We now ask at which biaxial strain in the (001) plane the volume per atom of AlIn2Sb2As (Imm2) reaches 31.32 Å³, to within 0.06 Å³, and we answer this with calculations using SevenNet-0 in SevenNet. Here the choice is limited: a run can be performed at -4.5, -3, -1.5 and 0 %, and at no other setting.

We begin at 0 %, where the calculation yields 31.75 Å³. We know that stretching a crystal usually gives it more volume. With the current value too high, this points us toward -3 %, and the run there gives 30.91 Å³. A straight line through the last two runs reaches the target at about -1.5 %. The nearest available setting is -1.5 %, which gives 31.33 Å³. Since this is within the tolerance of the target, the search ends at this point.